Searching among crystals of space group Cm for a crystal with a chosen minimum optical phonon frequency

Calculations at the PBE level in GPAW are used here to find, one by one, which of 12 crystals of space group Cm has a minimum optical phonon frequency of 50.4 cm⁻¹, within 4.0 cm⁻¹. Listed here is bulk modulus for the candidates, as found in earlier calculations.

| candidate | bulk modulus (GPa) |
|---|---|
| Na2Bi2TeS3 | 32.2 |
| GeSnTeS | 28.4 |
| Cs2Rb2Se3S3 | 11.1 |
| TaNbP2 | 197.0 |
| CuAu2TeS3I | 17.8 |
| Li2CuTeS3I | 27.4 |
| TaNbP4 | 158.7 |
| Rb2K2Se3S3 | 13.1 |
| AlGaIn2Sb4 | 40.7 |
| Zn3Be3Se2S4 | 75.0 |
| SiGe | 74.8 |
| AlGa5As6 | 63.7 |

In earlier results for crystals of space group Cm, bulk modulus and minimum optical phonon frequency mostly rise together: a higher bulk modulus goes with a higher minimum optical phonon frequency. This guides the choice.

A first calculation on Zn3Be3Se2S4 yields 89.8 cm⁻¹. Since the result is too high, CuAu2TeS3I is chosen next for its lower bulk modulus of 17.8 GPa, and it gives 14.6 cm⁻¹. From the last two results, a straight line points to a bulk modulus of about 45.0 GPa. Closest to that is AlGaIn2Sb4, with 40.7 GPa, which gives 35.7 cm⁻¹. Next, AlGa5As6 is chosen, since its bulk modulus of 63.7 GPa lies nearest to the 56.7 GPa given by a straight line through the last two results. It gives 60.1 cm⁻¹. After four runs, the search has not found the wanted crystal. The results so far, together with the rule that guided the search, place its bulk modulus between 40.7 GPa and 63.7 GPa, yet none of the untried candidates falls in that range. The closest result came from AlGa5As6, with 60.1 cm⁻¹.